The task is to find the strain along [110] under uniaxial stress at which the mean nearest-neighbour distance of BaTiO3 (cubic perovskite) reaches 2.176 Å, within 0.001 Å. This is determined by calculations with PBE in the unnamed code. Calculations are available only at the following settings: -2.4, -1.6, -0.8 and 0 %.

At -1.6 %, the calculated value is 2.161 Å.
Stretching a crystal usually moves its atoms apart, and the value so far is too low. The next run accordingly uses -0.8 % and yields 2.168 Å.
A straight line through the last two points meets the target at about +0.11 %, so the next run is at 0 %, the nearest available setting. It gives 2.176 Å.
This is within the tolerance, and the search ends.

A complete list of the runs, in order of execution, follows.

| strain (%) | mean nearest-neighbour distance (Å) |
|---|---|
| -1.6 | 2.161 |
| -0.8 | 2.168 |
| 0 | 2.176 |